Calculations with PBE in VASP are used to find which of 9 crystals of space group P-4m2 has a maximum atomic spin moment of 3.1 μB. Candidates are taken one by one, and a deviation of up to 0.1 μB is accepted. For each candidate, the mean nearest-neighbour distance is already known from previous calculations. The table lists these values.

```
candidate    mean nearest-neighbour distance (Å)
VFeNi3Pt3                                 2.6149
Cd2Co3Cu3N2                               2.1014
Fe2CuAuP2                                 2.3096
FeNi3CuPt3                                2.5921
HoGa3Cd2Co                                2.7158
Hf2TiTaO8                                 2.0222
Mn3SnN                                    2.1225
LaGdPt2Bi2                                2.9680
Cr3SnO                                    2.1885
```

Previous results for crystals of space group P-4m2 suggest a link: a larger mean nearest-neighbour distance mostly comes with a larger maximum atomic spin moment. The choice of candidates follows this.

For a start, Fe2CuAuP2 is taken. Its maximum atomic spin moment is 1.7 μB.

The result is below the target. A crystal with a larger mean nearest-neighbour distance is next, FeNi3CuPt3 at 2.5921 Å, and it gives 3.0 μB.

This crystal is the one that was looked for, and the search ends after two runs.